# Searching crystals of space group P3m1 for a given elastic constant C12

Goal: find, among 11 crystals of space group P3m1, a crystal with an elastic constant C12 of 31.6 GPa, within 6.0 GPa. We run MACE-MPA-0 in MACE on one candidate at a time. The table below collects the mean nearest-neighbour distance of the candidates, as found in earlier calculations.

```
candidate,mean nearest-neighbour distance (Å)
MgGePN,2.035
CaTiSeO2,2.173
GaIn2As3,2.587
TiCo6Si3Ge3,2.392
V7GeSnC7,2.003
Ti2WMoC2,2.112
Cd3HgSeS3,2.598
CaZnCd2O4,2.145
MnFe2NiGe2,2.431
MgCd3Se4,2.659
TiTa2Co8W,2.482
```

Earlier results for crystals of space group P3m1 show that those with a larger mean nearest-neighbour distance mostly have a lower elastic constant C12. We can use that to guide the choice. Starting with CaZnCd2O4, the result is 80.2 GPa. Since the result is above the target, we pick TiCo6Si3Ge3 with its larger mean nearest-neighbour distance of 2.392 Å. That gives 116.1 GPa. So TiCo6Si3Ge3 took us further from the target, even though mean nearest-neighbour distance said otherwise. Mean nearest-neighbour distance is only a rough guide, and the search continues. Since the result is above the target, we pick MgCd3Se4 with its larger mean nearest-neighbour distance of 2.659 Å. That gives 34.1 GPa. That matches the target of 31.6 GPa within the tolerance, so this crystal is the one we wanted.